This search looks for the pressure that gives SrSc2NbO6 (R32) a density of 5.087 g/cm³, within 0.010 g/cm³. Each run is a calculation with PBEsol in Quantum ESPRESSO 7.5. The calculations could be run only at 0, 1.5, 3, 4.5 and 6 GPa.

A first run at 0 GPa returns 4.863 g/cm³. A known effect guides the next step: pressure raises the density. The value so far is too low. So the search moves to 3 GPa. That run gives 4.980 g/cm³. By a linear estimate, the target lies near 5.7 GPa. The next run uses the closest setting, 6 GPa. It returns 5.086 g/cm³. This result is close enough to the target of 5.087 g/cm³. The search is over after three runs.